**Density of YSc2N3 (I4/mmm) as a function of biaxial strain in the (110) plane**

At which biaxial strain in the (110) plane does the density of YSc2N3 (I4/mmm) reach 5.12 g/cm³, within 0.01 g/cm³? We answer this with AM05 calculations in SIESTA. Calculations are available only at -2.25, -1.5, -0.75 and 0 %.

The first run, at 0 %, gives 4.95 g/cm³.

The value is too low. Since stretching a crystal usually lowers its density, the next setting is -0.75 %, which gives 5.00 g/cm³.

A straight line through the last two runs reaches the target at about -2.55 %. The nearest available setting, -2.25 %, gives 5.12 g/cm³.

After three runs, the result at -2.25 %, 5.12 g/cm³, matches the target.